At which biaxial strain in the (0001) plane does the density of Mg3Te2Se (P3m1) reach 3.642 g/cm³, within 0.004 g/cm³? We answer this with LDA calculations in CP2K 2026.2. Runs can be performed at -1, -0.5, 0, +0.5 and +1 %, but not at any intermediate setting.

Starting at −1 %, we obtain 3.729 g/cm³. The result so far is too high. Since stretching a crystal usually lowers its density, we move to −0.5 %, which gives 3.706 g/cm³. A linear estimate from the last two results points to about +0.89 %, so we run at +1 % and obtain 3.640 g/cm³. This is within the tolerance, so the search ends here after three runs.